At what biaxial strain in the (010) plane does Hf3TiN4 (C2/m) reach a density of 11.815 g/cm³, to within 0.020 g/cm³? Calculations with PET-OMat-S in UPET can settle this. For this one, runs can be done at -1.5, -0.75, 0, +0.75 and +1.5 % and nowhere in between.

I started at +0.75 %, which gives 11.710 g/cm³. At this point the result is too low. The physics helps here: stretching a crystal usually lowers its density. So −0.75 % is the sensible next step, and it returns 11.934 g/cm³.

Fitting a straight line to the last two runs suggests +0.05 %. The closest setting on offer is 0 %, and the result is 11.822 g/cm³. That is within the tolerance, so the search stops here.

All of the runs discussed so far, in the sequence they were performed:

```
strain (%)  density (g/cm³)
0.75                 11.710
−0.75                11.934
0                    11.822
```